## InP (wurtzite): choice of strain along [1-100] under uniaxial stress for a target transverse strain

This entry looks for the strain along [1-100] under uniaxial stress at which InP (wurtzite) has a transverse strain of -0.38 %, within 0.04 %. The runs use SevenNet-l3i5 in SevenNet 0.13.0. Runs are available only at -1.6, -0.8, +0.8 and +1.6 %.

Starting at -0.8 % gives a value of 0.20 %. A value that is too high calls for a change of setting. It is known that a crystal that is stretched in one direction usually shrinks across it. This points to +1.6 %. With +1.6 %, the value is -0.39 %. This lies close enough to the target of -0.38 %. The search stops after two runs.